The search covers 9 crystals that contain magnesium, with a maximum zone-centre phonon frequency without LO shift of 328.44 cm⁻¹, within 20.00 cm⁻¹, as the aim. One candidate at a time is calculated with PBEsol in the unnamed plane-wave code. For each candidate the bulk modulus is known from earlier calculations and appears in the following table.

\begin{tabular}{lrr}
\hline
candidate & structure & bulk modulus (GPa) \\
\hline
MgZnO2 & Cm & 131.0 \\
MgZn4S5 & I-4m2 & 74.0 \\
Mg2SiSnO6 & R3 & 165.7 \\
Mg2TaN3 & C2/m & 194.0 \\
MgAgSn & half-Heusler & 64.1 \\
MgCdSn2P4 & I-4 & 62.6 \\
Mg2Cd2TeS3 & R3m & 51.9 \\
Y3Mg2Zn & P-3m1 & 48.8 \\
MgSn2P2 & R-3m & 58.7 \\
\hline
\end{tabular}

In crystals that contain magnesium, as earlier results show, the maximum zone-centre phonon frequency without LO shift mostly rises with the bulk modulus, being higher where the bulk modulus is higher, and the choice follows this.

The first candidate is Y3Mg2Zn, with a maximum zone-centre phonon frequency without LO shift of 240.72 cm⁻¹. The result is too low, which points to a higher bulk modulus. The next candidate is therefore MgZn4S5, with a bulk modulus of 74.0 GPa, and it gives 404.79 cm⁻¹. The last two results, joined by a straight line, point to a bulk modulus of about 62.3 GPa. Of the remaining crystals, MgCdSn2P4, with 62.6 GPa, is closest and gives 359.93 cm⁻¹. A straight line through the two latest results suggests a bulk modulus near 54.6 GPa. The remaining crystal closest to it is Mg2Cd2TeS3 (51.9 GPa), with a result of 357.98 cm⁻¹. No untried candidate has a bulk modulus between 48.8 GPa and 51.9 GPa, the interval indicated by the results and by the rule guiding the search. The search therefore stops, with the 357.98 cm⁻¹ of Mg2Cd2TeS3 as the nearest result.